**Worked solution: matching the lattice parameter a of K2TaNbO6 (Fm-3m) by choice of pressure**

I want the pressure at which K2TaNbO6 (Fm-3m) has a lattice parameter a of 7.92 Å, to within 0.01 Å. To find it, I run LDA calculations in VASP. For the calculations, I am limited to 0, 2.5, 5 and 7.5 GPa.

At 5 GPa I obtain 7.86 Å. With the value too low, I use the fact that pressure usually shortens the lattice parameters and pick 2.5 GPa next. This gives 7.89 Å. I draw a straight line through the last two results. It meets the target near 0.0 GPa, so I run at 0 GPa, the closest setting, and get 7.92 Å. This satisfies the tolerance, so no further run is needed.